## Finding the strain along [001] under uniaxial stress that gives InAg9AuSn (P4mm) a chosen transverse strain

This search looks for the strain along [001] under uniaxial stress that gives InAg9AuSn (P4mm) a transverse strain of −0.4 %. The tolerance is 0.1 %. Each run uses PET-OMAD-S in UPET. Only -2, -1, +1 and +2 % can be used. Other settings are not available for runs.

The opening run uses +2 %. It yields −0.8 %. So far the result is too low. Since a crystal that is stretched in one direction usually shrinks across it, the search moves to −1 %. That run gives 0.4 %. A linear estimate from the last two runs points to about +1.0 %. The closest setting that can be used is +1 %. The result there is −0.4 %. The result meets the target of −0.4 % within the tolerance. The search stops after three runs.